For TiTa2Co9 (P4/mmm), the pressure is sought at which the lattice parameter a equals 3.5392 Å to within 0.0020 Å. The runs were made in VASP with PBEsol. The runs are limited to 0, 2.5, 5, 7.5 and 10 GPa, and no other settings can be calculated.

A first run was made at 2.5 GPa, giving 3.5588 Å. The result so far is too high. Given that pressure usually shortens the lattice parameters, the appropriate next setting is 5 GPa, and the value obtained with it is 3.5482 Å. Drawing a straight line through the last two results gives about 7.1 GPa for the target. At 7.5 GPa, the nearest setting available, 3.5379 Å was found. This agrees with the target of 3.5392 Å within the tolerance. The search is therefore completed, after three runs.